Goal: a density of states near the Fermi level of 0.714 states/eV per atom, within 0.030 states/eV per atom, among 9 crystals with the wurtzite structure. One candidate per run, calculated with PBEsol in CP2K.

The table lists the volume per atom for each candidate, taken from earlier calculations.

```
candidate  volume per atom (Å³)
TaN                      12.717
NbN                      13.034
WP                       15.935
RhTe                     23.825
WC                       12.319
WAs                      16.970
WN                       11.530
RuAs                     20.421
CoAs                     14.447
```

The choice is guided by earlier results for crystals with the wurtzite structure: a larger volume per atom there mostly comes with a higher density of states near the Fermi level.

First, TaN is calculated. Its density of states near the Fermi level is 0.211 states/eV per atom.

This is too low, so the next candidate has a larger volume per atom: RuAs, with 20.421 Å³. It gives 0.593 states/eV per atom.

From a straight line through the last two runs, the target lies near a volume per atom of 22.861 Å³. RhTe (23.825 Å³) is nearest among the rest and gives 0.702 states/eV per atom.

This crystal is the match, found after three runs.